**A crystal with the target band gap among crystals of space group P3m1 that contain sulfur**

This entry records a search among 12 crystals of space group P3m1 that contain sulfur for a band gap of 0.244 eV, within 0.060 eV. I run PBEsol in the unnamed plane-wave code for one candidate at a time. For reference, here is the formation energy of every candidate from earlier calculations.

```
candidate	formation energy (eV/atom)
Zn6Te3Se2S	-0.5113
FeCu2Se2S	-0.1297
Zn6TeSeS4	-0.6869
Cu6TeSeS4	-0.1570
Zn3TeS2	-0.6175
Be2CdHgS4	-0.6165
Mg4TeSe2S	-1.1450
Cd3TeS2	-0.5129
MgZn5Se2S4	-0.8587
Hg3TeS2	-0.1451
Zn3Hg3Se2S4	-0.4441
TaMoCS	-0.4775
```

I rely on a trend seen in earlier results for crystals of space group P3m1 that contain sulfur: those with a higher formation energy mostly have a smaller band gap.

The first run, on Be2CdHgS4, gives 0.881 eV. The result is too high. Next is Cu6TeSeS4, whose formation energy is higher at -0.1570 eV/atom, and it gives 0.000 eV. The result is too low. Next is Zn3Hg3Se2S4, whose formation energy is lower at -0.4441 eV/atom, and it gives 0.218 eV. This crystal meets the target within the tolerance, and I stopped after three runs.